# A target minimum direct gap among crystals of space group Pmm2

Which of 10 crystals of space group Pmm2 has a minimum direct gap of 4.2 eV, within 0.2 eV? Candidates are calculated one at a time, using r2SCAN0 in VASP. Structure relaxation used a different method: PBE. For every candidate, the mean atomic mass is already known:

| candidate | mean atomic mass (u) |
|---|---|
| Zr3HfS8 | 59.05 |
| ZrTiPb2O6 | 64.95 |
| AlGaBiP | 84.16 |
| AlGaBiSb | 106.86 |
| Ga4SbAsP2 | 67.19 |
| HfTiPb2O6 | 73.68 |
| Zr3HfO8 | 48.35 |
| AlGaIn2As4 | 78.25 |
| AlGaIn2Sb4 | 101.67 |
| AlGaIn2P4 | 56.28 |

The choice is guided by earlier results for crystals of space group Pmm2. There, a higher mean atomic mass usually means a smaller minimum direct gap. The opening candidate, Zr3HfS8, yields 2.7 eV. Too low. Zr3HfO8, with a lower mean atomic mass of 48.35 u, comes next. It yields 7.0 eV. Linear estimate for the mean atomic mass: about 55.32 u. Nearest remaining candidate: AlGaIn2P4, at 56.28 u. Result: 2.9 eV. The search ends without a match. Based on the results so far and the rule that guided the search, the wanted crystal should have a mean atomic mass between 48.35 u and 56.28 u. No untried candidate falls in that range. The closest result was that of AlGaIn2P4, at 2.9 eV.